This page records a search for the biaxial strain in the (0001) plane that brings the volume per atom of Ge3Bi2O9 (P6_3/m) to 15.18 Å³ (tolerance 0.01 Å³), using r2SCAN as implemented in VASP 6.6.1. Runs can be carried out at 0, +0.5, +1 and +1.5 % and at no other settings.

A first calculation at +0.5 % gives a value of 15.09 Å³.

So far the value is too low. It is known that stretching a crystal usually gives it more volume. The search therefore continues with +1 %, and the result is 15.18 Å³.

This value meets the target within the tolerance, and the search is therefore complete.